**Search among sheets that contain tin for a set minimum direct gap**

The task is to find a minimum direct gap of 1.62 eV, within 0.06 eV, among 14 sheets that contain tin. Candidates are calculated one at a time using r2SCAN+rVV10 in VASP. Below is the mean nearest-neighbour distance of each candidate, as obtained in earlier calculations.

```
candidate            form  mean nearest-neighbour distance (Å)
Sc2SnSe4     single layer                               2.6709
SnO2         single layer                               2.0897
SnSe2        single layer                               2.7087
SnPbO2           2 layers                               2.2309
PtSnSe4      single layer                               2.5507
GeSn2Se3S3   single layer                               2.5423
Zr2HfSnSe8       2 layers                               2.6712
PtSnSe2S2        3 layers                               2.4682
SnSb2Te2Se2  single layer                               2.9001
TiSn2Se2S4   single layer                               2.5257
Sn2TeSe      single layer                               2.7923
Sn2SeS           2 layers                               2.6251
Pt2SnS6      single layer                               2.4088
Ge5Sn3Se4S4      2 layers                               2.5037
```

Candidates are chosen using a trend seen in earlier results for sheets that contain tin. Those with a larger mean nearest-neighbour distance mostly show a smaller minimum direct gap.

First, PtSnSe2S2: the result is 1.38 eV. Since the value is below the target, we turn to SnPbO2, with a smaller mean nearest-neighbour distance of 2.2309 Å. It returns 1.60 eV. The result is close enough to 1.62 eV, and this crystal completes the search.